## SiGe3Sn2N8 (Cm): finding the strain along [001] under uniaxial stress that gives the wanted minimum direct gap

Using PBEsol in GPAW 26.7.0, I searched for the strain along [001] under uniaxial stress at which SiGe3Sn2N8 (Cm) has a minimum direct gap of 1.214 eV, to within 0.010 eV. The available runs cover -2.4, -1.2, 0, +1.2 and +2.4 % and nothing in between.

The run at +2.4 % comes out at 0.953 eV. My first run used a setting at one end of the available range, and the value came out too low. That left only the settings on one side. I ran 0 % next, and it gave 1.153 eV.

A linear estimate gives about −0.7 %. The nearest available setting is −1.2 %, and there the value is 1.216 eV. This lies close enough to the target of 1.214 eV, and I stopped after three runs.

Below is the full set of runs mentioned above, from first to last.

```
strain (%),minimum direct gap (eV)
2.4,0.953
0,1.153
-1.2,1.216
```